The task is to find the biaxial strain in the (001) plane at which the mean nearest-neighbour distance of TiSiO4 (F-43m) reaches 1.6390 Å, within 0.0004 Å. We answer this with rigid-ion Morse calculations in LAMMPS. In this workflow the setting can take the values -1.5, -0.75, 0, +0.75 and +1.5 % and nothing in between.

Our first setting is +1.5 %. The result is 1.6437 Å. The next run uses +0.75 %. It was chosen because the value so far is too high and because stretching a crystal usually moves its atoms apart. The result is 1.6415 Å. A straight line through the last two runs reaches the target at about −0.10 %. The nearest setting available is 0 %, which gives 1.6393 Å. That is close enough to 1.6390 Å to fall within the tolerance, and the search stops after three runs.